Worked example: choosing among crystals that contain cadmium by transverse speed of sound

Using PBEsol calculations in Quantum ESPRESSO, one crystal at a time, we look among 13 crystals that contain cadmium for a transverse speed of sound of 1.954 km/s, within 0.050 km/s. For each candidate, the mean nearest-neighbour distance has been calculated before, and we gather these values in the table below.

<table>
<tr><th>candidate</th><th>structure</th><th>mean nearest-neighbour distance (Å)</th></tr>
<tr><td>BeCd3Te4</td><td>P-43m</td><td>2.5975</td></tr>
<tr><td>CdZnS2</td><td>P-4m2</td><td>2.3799</td></tr>
<tr><td>MgCdGe2O6</td><td>R3</td><td>1.9320</td></tr>
<tr><td>CdSiAsP</td><td>I2_12_12_1</td><td>2.3623</td></tr>
<tr><td>Ca2CdC3N6</td><td>C2/m</td><td>1.5287</td></tr>
<tr><td>Cd4Te3Se</td><td>P-43m</td><td>2.7214</td></tr>
<tr><td>CdSnF6</td><td>R-3</td><td>2.0128</td></tr>
<tr><td>ZnCdO2</td><td>P-4m2</td><td>2.0328</td></tr>
<tr><td>CdHgS2</td><td>P-4m2</td><td>2.5317</td></tr>
<tr><td>CsCdH3</td><td>cubic perovskite</td><td>2.2919</td></tr>
<tr><td>AlCd2CuSe4</td><td>I-4</td><td>2.4564</td></tr>
<tr><td>MgCdTe2</td><td>P3m1</td><td>2.7965</td></tr>
<tr><td>NaCdCl3</td><td>cubic perovskite</td><td>2.7799</td></tr>
</table>

Earlier results for crystals that contain cadmium show that mean nearest-neighbour distance and transverse speed of sound mostly move in opposite directions, so that a larger mean nearest-neighbour distance tends to go with a smaller value of transverse speed of sound. We use this to guide the choice among the candidates.

For CdSiAsP, our first candidate, the result is 2.796 km/s. The value lies above the target, so the next candidate should have a larger mean nearest-neighbour distance. We take MgCdTe2, with 2.7965 Å, and obtain 1.593 km/s. A straight line through the last two results puts the target at a mean nearest-neighbour distance of about 2.6662 Å. Of the candidates left, Cd4Te3Se comes nearest with 2.7214 Å, and it gives 1.567 km/s. With Cd4Te3Se the value moved the wrong way, which shows that the mean nearest-neighbour distance is not the only thing that matters. We carry on. Since the result is too low, we choose CdHgS2, whose mean nearest-neighbour distance of 2.5317 Å is smaller. The calculation gives 1.624 km/s. This is too low, so we turn to a crystal with a smaller mean nearest-neighbour distance: CdZnS2, whose mean nearest-neighbour distance is 2.3799 Å. It gives 2.287 km/s. From a linear estimate through the last two results, the target should lie at a mean nearest-neighbour distance near 2.4561 Å. Of the candidates still open, AlCd2CuSe4 at 2.4564 Å is nearest. It gives 1.979 km/s. The result meets the condition, so this is the crystal sought, found after six runs.